## Search for a target volume per atom among crystals that contain vanadium

This section searches 11 crystals that contain vanadium for a volume per atom of 12.26 Å³, with a tolerance of 0.40 Å³. The volume per atom of each candidate is computed in turn with VASP 6.6.1 at the PBE+U level. For all candidates the mean atomic mass is known in advance. The values are:

```
candidate,structure,mean atomic mass (u)
Rb3V2O2F7,C2/c,37.4
RbVMo2O8,C2/m,38.0
V2PtO6,Cmmm,43.7
Ba2CaV3O9,C2/m,40.8
V5FeO9F3,Amm2,28.4
VCuGe2O6,C2/c,35.6
Rb2VO3,Cmce,45.0
Li6Ti2VF18,P-3m1,19.6
NaV2PbF9,C2/c,38.7
VMnBiO6,P4_2nm,45.7
K2V3TlF12,R-3m,36.9
```

The choice was guided by earlier results for crystals that contain vanadium, in which a higher mean atomic mass mostly comes with a larger volume per atom.

1. Starting with NaV2PbF9, the calculated volume per atom is 14.05 Å³.
2. The result is too high, so a crystal with a lower mean atomic mass is chosen next: VCuGe2O6, with 35.6 u. It gives 11.97 Å³.

This crystal is therefore the one that was looked for.